Here I determine, with PBEsol calculations in GPAW, the biaxial strain in the (0001) plane at which Sc2GaInSe6 (R3) has a density of 5.22 g/cm³ within 0.01 g/cm³. The available settings are 0, +1, +2 and +3 %, and I have no runs between them.

At 0 %, the first result is 5.27 g/cm³.

The value so far is too high. Since stretching a crystal usually lowers its density, I moved to +1 %, which gave 5.22 g/cm³. It meets the target of 5.22 g/cm³ within the tolerance, so I made no further runs.